The aim is to find the biaxial strain in the (001) plane at which the density of Al8Cu3Ir (C222) reaches 5.36 g/cm³, within 0.01 g/cm³. Calculations with PBE in CP2K 2026.2 answer this. The available runs cover the settings 0, +1, +2 and +3 %. No other setting can be run.

At +2 %, the result is 5.31 g/cm³.

The last result was too low. The correction follows from the fact that stretching a crystal usually lowers its density. The next run was made at +1 %. This gave 5.36 g/cm³. This result lies within the tolerance, so the search ends here.